Calculations with PBEsol in ABINIT 10.8.3 were used to find the strain along the line at right angles to a shortest lattice vector under uniaxial stress at which PtSe2 (single layer) has an ionisation energy of 5.701 eV, within 0.005 eV. Only 0, +1, +2 and +4 % are available as settings for these runs.

The first run, at 0 %, gave 5.714 eV.

Since the first run already used an extreme setting and its value came out too high, the search could only continue in one direction. The next run was made at +1 %, which gave 5.699 eV.

This agrees with the target of 5.701 eV within the tolerance. In total, two runs were made.